**Pressure as a handle on the shear modulus of ZrC (rock salt)**

Task: find the pressure at which the shear modulus of ZrC (rock salt) reaches 194 GPa, within 1 GPa. Each trial is a PBEsol calculation in VASP. Runs can only be set up at the following settings: 0, 4, 8, 12 and 16 GPa.

Starting at 0 GPa, the result is 171 GPa. Since the starting setting was an extreme one and its result came out too low, the search can only move in one direction. Trying 4 GPa gives 177 GPa.

Taking a straight line through the last two points, the target falls at about 15.3 GPa. Running at the nearest setting, 16 GPa, gives 194 GPa. This result lies within the tolerance, and the search ends here.